Which strain along [11-20] under uniaxial stress brings the minimum direct gap of Ca2IN (R-3m) to 2.33 eV? We accept results within 0.01 eV. Each run is done with SIESTA 5.4.2 at the PBEsol+D3(BJ) level. Only the settings -3, -2, -1 and 0 % are available for runs.

Run 1 is at 0 % and gives 2.37 eV. The opening run used one end of the settings. Its value is above what we want. Only the settings on one side can help now. With −1 %, the result is 2.33 eV. This matches 2.33 eV within the tolerance. No further runs are needed.